# Finding a match for a given minimum direct gap in crystals that contain magnesium

Which of these 16 crystals that contain magnesium has a minimum direct gap of 0.46 eV, within 0.10 eV? We calculate the minimum direct gap one candidate at a time, using PBE in VASP 6.6.1. The mean atomic mass of each candidate is already known:

| candidate | mean atomic mass (u) |
|---|---|
| Mg2Si (antifluorite) | 25.6 |
| Mg4TeSe3 (R3m) | 57.7 |
| SrMg2Bi2 (P-3m1) | 110.8 |
| KMg2ScF8 (Cm) | 23.7 |
| LaMg2NbO6 (C2/m) | 37.6 |
| MgHgTe2 (P6_3mc) | 120.0 |
| BaSr2MgGe2O8 (P-3m1) | 43.6 |
| Mg4NbInO8 (I-4) | 30.9 |
| SrMgCl4 (P4/mmm) | 42.3 |
| MgZn3S4 (P-43m) | 43.6 |
| MgTe (NiAs type) | 76.0 |
| MgHfO3 (Cm) | 50.2 |
| Mg5ZnSe6 (Cmmm) | 55.1 |
| Ba4MgZnAs4 (I222) | 93.9 |
| MgCd2MoO6 (I4/m) | 44.1 |
| Mg2ZrHfO6 (I4/m) | 41.4 |

Earlier results for crystals that contain magnesium show that a higher mean atomic mass mostly goes with a smaller minimum direct gap. This guides the choice.

Mg4TeSe3 is calculated first and gives 1.52 eV. Above target. Next candidate: MgTe, whose mean atomic mass is higher at 76.0 u. Result: 1.77 eV. For MgTe the result moved away from the target. The mean atomic mass is a rough guide only. We continue. Since the result exceeds the target, SrMg2Bi2 is chosen next for its higher mean atomic mass of 110.8 u. Its value is 0.41 eV. This is the crystal in question, and the search is done.